## Tuning of Cs2IF (R-3m) toward a target lattice parameter c by means of the pressure

The pressure at which the lattice parameter c of Cs2IF (R-3m) reaches 24.2715 Å, within 0.0300 Å, is determined from calculations with PBE in CP2K. The set of settings for which runs are possible is limited to 0, 1.5, 3, 4.5 and 6 GPa.

The first calculation, at 0 GPa, gives 25.1793 Å. The last value was found to be too high. This points to the side of 3 GPa, because pressure usually shortens the lattice parameters, and a value of 24.3935 Å was obtained with that setting.

Since the last step was in the right direction but insufficient, the setting is moved on to 6 GPa, giving 24.1889 Å. The straight line through the two latest values crosses the target at roughly 4.8 GPa. Accordingly, 4.5 GPa is chosen as the nearest available setting, and 24.2564 Å is obtained. Since the deviation from 24.2715 Å is within the tolerance, this setting was accepted and the search was terminated after four runs.